Take 11 crystals of space group Imm2. We're looking for a band gap of 1.008 eV, to within 0.060 eV. We compute one candidate at a time, with PW91 in Quantum ESPRESSO 7.5. The geometries here were relaxed with PBE first. These calculations used them as they were.

What we know going in is the mean atomic mass of every candidate:

```
candidate    mean atomic mass (u)
Al3As2P                        44
Al4GaIn2Sb7                    90
Y2Sc3In2N7                     46
ZrHfTaNb2N5                    71
Al4GaIn2P7                     45
AlGa2SbAs2                     73
Y2Sc3Ga2N7                     39
Al2B3PN4                       17
Sc3AlGaN5                      30
ZrHfNb2WN5                     71
WMoN2                          77
```

For crystals of space group Imm2, a higher mean atomic mass mostly goes with a smaller band gap. That is what earlier results show. So it guides our choice.

For ZrHfTaNb2N5, the band gap is 0.000 eV. That's our starting point. Too low. So next we want a lower mean atomic mass. That's Sc3AlGaN5, at 30 u. It gives 0.901 eV. Linear estimate: a mean atomic mass of about 25 u. Closest remaining: Al2B3PN4, at 17 u. Value: 1.019 eV. This crystal fits. The search ends here.